### A search among films with (010) faces for a chosen density of states near the Fermi level

Which of 12 films with (010) faces has a density of states near the Fermi level of 0.394 states/eV per atom, within 0.030 states/eV per atom? We calculate the density of states near the Fermi level with PBEsol in VASP, one candidate at a time.

For each candidate, the mean nearest-neighbour distance is available from earlier calculations:

\begin{tabular}{lrrr}
\hline
candidate & crystal structure & film & mean nearest-neighbour distance (Å) \\
\hline
Ti2SiGe(010) & C2/m & 7.3 Å & 2.613 \\
ZrHfN2(010) & C2/m & 4.7 Å & 2.098 \\
FeNiB2(010) & Pmc2\_1 & 11.7 Å & 1.924 \\
FeCoNi(010) & Imm2 & 8.8 Å & 2.433 \\
WMo2(010) & – & 9 Å, Mo at the surface & 2.656 \\
Ni2PdIrSi4(010) & – & 12 Å, Ir at the surface & 2.303 \\
ZrNi(010) & Cmcm & 19.7 Å & 2.611 \\
Li2CuO2(010) & Immm & 7.4 Å & 1.906 \\
W3Mo(010) & P2\_1/m & 8.9 Å & 2.664 \\
Hf2CN(010) & Pmmn & 6.8 Å & 2.217 \\
Ta2W3Mo(010) & Cmm2 & 4.5 Å & 2.604 \\
VWSi4(010) & Cmmm & 15.6 Å & 2.528 \\
\hline
\end{tabular}

The choice is guided by earlier results for films with (010) faces, in which a larger mean nearest-neighbour distance mostly goes with a higher density of states near the Fermi level. Hf2CN(010) is the first candidate. Its result is 0.210 states/eV per atom. This is too low, so we move to a crystal with a larger mean nearest-neighbour distance: FeCoNi(010), with 2.433 Å. It gives 1.191 states/eV per atom. From a straight line through the two most recent results, the target corresponds to a mean nearest-neighbour distance of about 2.258 Å. The closest remaining crystal is Ni2PdIrSi4(010) (2.303 Å), with a result of 0.392 states/eV per atom. This crystal therefore meets the target of 0.394 states/eV per atom, and the search is complete.